# Tuning the mean nearest-neighbour distance of GaIn2P3 (P3m1) by shear strain between [1-100] and [11-20]

The question was at which shear strain between [1-100] and [11-20] the mean nearest-neighbour distance of GaIn2P3 (P3m1) reached 2.4885 Å, within 0.0004 Å. I answered it with calculations using MACE-MPA-0 in MACE. Runs were possible at 0, +1.2, +2.4 and +3.6 % and at no other settings.

Starting at +2.4 %, I got 2.4826 Å. The value was below the target, but a single run gave no direction, so I tried 0 % as well. That gave 2.4885 Å. That matched the target of 2.4885 Å within the tolerance, so I stopped.